### Finding the pressure that gives Co4PdPt3 (Pmmm) the wanted change in volume per atom

Goal: the pressure that brings the change in volume per atom of Co4PdPt3 (Pmmm) to -7.66 %, within 0.20 %. Each run is a calculation with PET-OMat-S in UPET. The setup allows runs at 4, 8, 12 and 16 GPa, with no settings in between or beyond these.

First run: at 4 GPa, the value is -4.92 %. The starting point was the extreme setting, and the value it produced was too high. Because no setting lies further out, the remaining candidates are all on one side. Running 8 GPa gives -6.72 %. Still short of the target in the same direction. The run at 16 GPa gives -8.54 %. From the last two runs, a linear estimate gives 12.1 GPa. The closest setting available is 12 GPa, and it gives -7.66 %. This lies within the tolerance of the target, so the search ends here.